The aim here is a mean nearest-neighbour distance of 1.9622 Å for TaW2Mo3N6 (P3m1), accurate to 0.0020 Å, and the setting to vary is the biaxial strain in the (11-20) plane. All runs use PBEsol in VASP 6.6.1. The calculations are limited to a fixed set of settings, namely -0.75, 0, +0.75 and +1.5 %, and no values in between are available.

At 0 %, the starting point, the result is 1.9696 Å. The value so far is too high. Since stretching a crystal usually moves its atoms apart, the next setting should lie on the side this indicates, and so we take -0.75 %, which gives 1.9613 Å. This is within the tolerance, and the search is complete after two runs.